## Density of CrMo3N4 (P-3m1) as a function of strain along [1-100] under uniaxial stress

This entry determines the strain along [1-100] under uniaxial stress at which the density of CrMo3N4 (P-3m1) reaches 8.85 g/cm³, within 0.01 g/cm³, using PBEsol calculations in the unnamed plane-wave code. Runs exist for -1.6, -0.8, 0, +0.8 and +1.6 % only.

A first calculation at +0.8 % returns 8.78 g/cm³. Given that stretching a crystal usually lowers its density, and that the present result is too low, the search continues with 0 %. The value there is 8.81 g/cm³. The last two runs, joined by a straight line, point to roughly -1.07 %. -0.8 % is the closest setting available and yields 8.85 g/cm³. With that, the result lies within the tolerance, and the search stops after three runs.